To find a crystal with a band gap of 4.190 eV within 0.200 eV among 11 crystals that contain silicon, candidates are calculated one after another with LDA in ABINIT 10.8.3. The calculations rest on structures relaxed earlier with PBEsol. Each candidate comes with a known mean atomic mass, listed here.

| candidate | mean atomic mass (u) |
|---|---|
| Li2TiSiO5 (P4/nmm) | 18.9 |
| Si3N4 (P6_3/m) | 20.0 |
| Si3CO8 (C2) | 18.7 |
| Si2GeO6 (C2) | 25.0 |
| Zr2TiNbSi4 (Pmm2) | 54.4 |
| CoNiSi4 (P4/mmm) | 38.3 |
| BaSi2 (P6/mmm) | 64.5 |
| Sc2ZnSiO6 (P-6m2) | 27.9 |
| HfSiO4 (Cmmm) | 45.1 |
| SiGeSn2 (P3m1) | 84.5 |
| W2SiC (P-6m2) | 101.9 |

Within crystals that contain silicon, those with a higher mean atomic mass have mostly shown a smaller band gap in earlier results, and the selection follows this rule. For W2SiC, the first candidate, the result is 0.000 eV. Since the result falls short of the target, the next choice is HfSiO4, whose mean atomic mass of 45.1 u is lower. It yields 1.784 eV. With the result below the target, the search moves to a lower mean atomic mass and takes Si3CO8 (18.7 u), which gives 5.776 eV. A straight line through the last two results puts the target at a mean atomic mass of about 29.2 u. Of the remaining candidates, Sc2ZnSiO6 comes nearest with 27.9 u and gives 0.690 eV. Following a straight line through the two latest results, the target lies at a mean atomic mass near 21.6 u, so Si3N4 (20.0 u), the nearest remaining candidate, is tried and gives 4.170 eV. This crystal meets the target of 4.190 eV, so the search ends after five runs.